Our task is to find, among 16 crystals of three elements, a crystal whose maximum zone-centre phonon frequency without LO shift is 1344.84 cm⁻¹, within 50.00 cm⁻¹. We use PET-OMAD-S in UPET 0.3.1 and calculate one candidate after another. Here is the mean atomic mass of each candidate, which is already known:

```
candidate,structure,mean atomic mass (u)
Ca2AgPd2,Immm,80
NbCo2Rh,P4/mmm,78
ZnCuS2,Pmc2_1,48
TaNb4N5,R-3m,62
In6Sb5P,P-3m1,111
HgSe2C2,Pc,77
NbWSi4,P4/mmm,65
Sr2HgH6,I4/mmm,42
TaNbRh6,P4/mmm,111
Zn2CuAg,P4/mmm,76
CaAl2Ga2,P-3m1,47
In8AsP7,Fmm2,76
Ta3Si5C8,P-4,49
K2Bi4S7,C2/c,88
Ti3Ta2Al11,P4mm,50
CdPb4Te5,I4/m,158
```

We can use a trend seen in earlier results for crystals of three elements. Those with a higher mean atomic mass mostly have a lower maximum zone-centre phonon frequency without LO shift, which tells us where to look.

For In6Sb5P, the first one we try, the maximum zone-centre phonon frequency without LO shift is 164.06 cm⁻¹. Too low. So we look for a lower mean atomic mass and choose Sr2HgH6, at 42 u. Its result is 1370.77 cm⁻¹. We have found our crystal, so the search is finished.